At which strain along [100] under uniaxial stress does the volume per atom of TaW2MoS8 (Pmm2) reach 17.74 Å³, within 0.01 Å³? Calculations with PBE+D3(BJ) in GPAW answer this. For this question the available settings are 0, +0.8, +1.6 and +2.4 %, and the answer must be drawn from among them.

Starting at 0 %, we find 17.64 Å³. It helps here to recall that stretching a crystal usually gives it more volume. The value obtained so far is too low, so the next run uses +0.8 %, on the side this indicates, and yields 17.74 Å³. This lies within the tolerance of the target, so the search ends after two runs.